### Screening crystals that contain titanium for a target elastic constant C33

Among 13 crystals that contain titanium, we look for one whose elastic constant C33 lies within 20.0 GPa of 695.4 GPa. The calculations use the unnamed code at the PBEsol level, one candidate at a time. For reference, the table below lists the formation energy of every candidate, taken from earlier calculations.

\begin{tabular}{lrr}
\hline
candidate & structure & formation energy (eV/atom) \\
\hline
TiW2 & I4/mmm & -0.0609 \\
TiB2 & P6/mmm & -1.1300 \\
Ti3Al2Mo & P-3m1 & -0.3824 \\
ZrTi2NbN4 & R3m & -1.7153 \\
Ti3Zn2W & P4/mmm & -0.1732 \\
TiAlRu & I4mm & -0.5894 \\
Ti3C2N & I4/mmm & -1.2881 \\
TiCuAg & P3m1 & 0.0987 \\
TiV3Al2C2 & P3m1 & -0.6268 \\
ZrTiC2 & P-3m1 & -0.8682 \\
ZrTiSi & P-62m & -0.8579 \\
Ti3NbCN3 & P4mm & -1.5241 \\
Hf2TiMoN4 & I4/mmm & -1.4775 \\
\hline
\end{tabular}

Among crystals that contain titanium, a higher formation energy has mostly gone with a lower elastic constant C33 in earlier results. The search uses this to decide which candidate to try.

1. The calculation for Ti3Al2Mo, the first candidate, yields an elastic constant C33 of 275.5 GPa.
2. As the value falls short of the target, a crystal with a lower formation energy is chosen next. This is Ti3NbCN3, at -1.5241 eV/atom, and the result is 682.9 GPa.

This is the crystal the search was looking for, so it ends here.